# Finding a crystal with a given mean nearest-neighbour distance among crystals of space group R-3m that contain sulfur

The question is which of 13 crystals of space group R-3m that contain sulfur has a mean nearest-neighbour distance of 2.7394 Å, within 0.0200 Å. It is answered by calculating the mean nearest-neighbour distance of the candidates one by one, with HSE06+D3 in VASP 6.6.1.

The mean atomic mass of each candidate is already known and is listed in the following table.

| candidate | mean atomic mass (u) |
|---|---|
| ZrS2 | 52 |
| Bi2TeS2 | 122 |
| As2Te2S | 87 |
| Bi2Te2S | 141 |
| SnS2 | 61 |
| InS | 73 |
| HfS2 | 81 |
| Bi2Se2S | 122 |
| P2Te2S | 70 |
| ZrHf3S8 | 74 |
| Sc2Te2S | 75 |
| PdPt3S8 | 79 |
| La2Te2S | 113 |

The choice of candidates can be guided by earlier results for crystals of space group R-3m that contain sulfur. In those, the mean nearest-neighbour distance was mostly larger when the mean atomic mass was higher.

1. The first candidate is ZrHf3S8, for which a mean nearest-neighbour distance of 2.5347 Å is obtained.
2. The value is too low. The next candidate is therefore As2Te2S, whose mean atomic mass of 87 u is higher, and 2.7328 Å is found for it.

This result lies within the tolerance, and the search among the crystals is stopped here after two runs.